## A target density among crystals of three elements

The question: which of 10 crystals of three elements has a density of 6.316 g/cm³, within 0.200 g/cm³? The density is calculated with vdW-DF-cx in SIESTA, for one candidate at a time. The known values of mean atomic mass for the candidates are as follows.

```
candidate	structure	mean atomic mass (u)
CoAgSb4	P2_1/c	108.97
ZnSnTe2	P4mm	109.82
AlNiCu2	R-3m	53.19
SnTeSe	P6_3mc	108.43
Y2H2C	I-4m2	38.37
TaSiC2	P-4m2	58.26
Ca2PH	P3m1	28.03
ZrMo2O8	C2/c	37.37
Ga2Te2Se	R-3m	94.72
La2ScTa	Pmm2	125.93
```

For crystals of three elements, earlier results link mean atomic mass and density. Where the mean atomic mass is higher, the density is mostly higher too. That steers the search. Our first choice is Y2H2C. The calculation gives 3.001 g/cm³. This is below the target. Next comes Ga2Te2Se, whose mean atomic mass is higher: 94.72 u. It gives 6.154 g/cm³. That matches 6.316 g/cm³. The search ends after two runs.